Which of 13 crystals of space group P4/mmm that contain nitrogen has a density of states near the Fermi level of 0.27 states/eV per atom, within 0.03 states/eV per atom? To answer this, we calculate the density of states near the Fermi level with LDA in Quantum ESPRESSO 7.5, one candidate at a time.

The table below lists the mean nearest-neighbour distance of each candidate, taken from earlier calculations.

```
candidate,mean nearest-neighbour distance (Å)
Mn6NiPtN2,1.9763
Zr2CN,2.2897
TiMoCN,2.1161
TiTaCN,2.1486
HfNbCN,2.2184
ZrTiN2,2.1814
TiAlCN,2.0781
ZrMoN2,2.1946
TiNbCN,2.1492
Mn2CrGaN,2.0011
Hf2CN,2.2597
HfTiN2,2.1651
TiRuCN,2.0522
```

In earlier results for crystals of space group P4/mmm that contain nitrogen, the mean nearest-neighbour distance and the density of states near the Fermi level have mostly moved in opposite directions, so that a larger mean nearest-neighbour distance usually means a lower density of states near the Fermi level. We follow this pattern when choosing the next candidate. The first candidate is Mn2CrGaN, with a density of states near the Fermi level of 0.96 states/eV per atom. Too high. ZrMoN2, with a larger mean nearest-neighbour distance of 2.1946 Å, comes next. It yields 0.61 states/eV per atom. This is too high, so a crystal with a larger mean nearest-neighbour distance comes next: Zr2CN, with 2.2897 Å. It gives 0.25 states/eV per atom. This matches the target within the tolerance, so this crystal is the one we were looking for.